At what biaxial strain in the (100) plane does Si2GeN4 (Pm) reach a density of 3.94 g/cm³, within 0.01 g/cm³? To find out, I run calculations with MACE-MPA-0 in MACE 0.3.16. Runs are possible only at the following settings: -1.5, -0.75, 0, +0.75 and +1.5 %.

The run at 0 % comes out at 3.90 g/cm³. The value so far is too low. Since stretching a crystal usually lowers its density, the next run moves to -1.5 %, which gives 3.98 g/cm³.

A straight line through the last two runs reaches the target at about -0.75 %. The nearest available setting is -0.75 %, which gives 3.94 g/cm³. The result is within the tolerance, so no further runs are needed. The search took three runs in total.